The task is to find which of 9 crystals that contain molybdenum has a density of 9.337 g/cm³, within 0.100 g/cm³. The density is calculated for one candidate at a time, with PBE in the unnamed code. The mean atomic mass needs no calculation here. The known values are listed below.

\begin{tabular}{lrr}
\hline
candidate & structure & mean atomic mass (u) \\
\hline
WMo & Imma & 140 \\
ZrMo3N4 & Cmmm & 54 \\
Mo2SiC & R-3m & 58 \\
Mo3C2 & Pnma & 62 \\
Fe3Mo3N & Fd-3m & 67 \\
ZrTiMo2Si4 & Pmm2 & 55 \\
Al2Mo & P4/mmm & 50 \\
NbCo4Mo & F-43m & 71 \\
Cr2MoCN2 & Amm2 & 40 \\
\hline
\end{tabular}

Among crystals that contain molybdenum, a higher mean atomic mass mostly goes with a higher density. Earlier results show this. The choice of candidate follows from it. The opening candidate is WMo, with a result of 14.559 g/cm³. That is too high. The next candidate has a lower mean atomic mass. It is NbCo4Mo, with a mean atomic mass of 71 u. It gives 9.451 g/cm³. Linear estimate: the target lies at a mean atomic mass of about 69 u. Among those left, Fe3Mo3N is closest, with 67 u. It gives 9.356 g/cm³. That is the crystal looked for. No further candidates are needed.